**On the biaxial strain in the (111) plane required for a given band gap of ZnS (zinc blende)**

Calculations with PBEsol, performed in VASP 6.6.1, are used to determine the biaxial strain in the (111) plane at which ZnS (zinc blende) attains a band gap of 1.967 eV, to within 0.007 eV. The set of settings at which calculations were possible is limited to -0.5, 0, +0.5 and +1 %.

The search begins at 0 %, where the value obtained is 2.087 eV. The result exceeds the target, but one run alone does not show which way to move. A second run at −0.5 % gives 2.100 eV.

The change took the value further from the target. Reversing direction, a run at +0.5 % gives 2.027 eV. The last two results, joined by a straight line, indicate a setting of about +1.32 %. The next run uses the closest available value, +1 %, and gives 1.968 eV. This lies within the tolerance around the target of 1.967 eV, and the search ends after four runs.